**The pressure at which FeB4 (Pnnm) reaches a target volume per atom**

We determine the pressure at which FeB4 (Pnnm) has a volume per atom of 7.00 Å³. The tolerance is 0.01 Å³. Calculations use r2SCAN as implemented in VASP. Calculations are available only at 0, 2.5, 5, 7.5 and 10 GPa.

Our first run uses 0 GPa and returns 7.12 Å³.

The result to date is too high. The next step follows from the fact that pressure lowers the volume per atom. Setting 5 GPa gives 6.99 Å³.

With this result inside the tolerance, the search stops.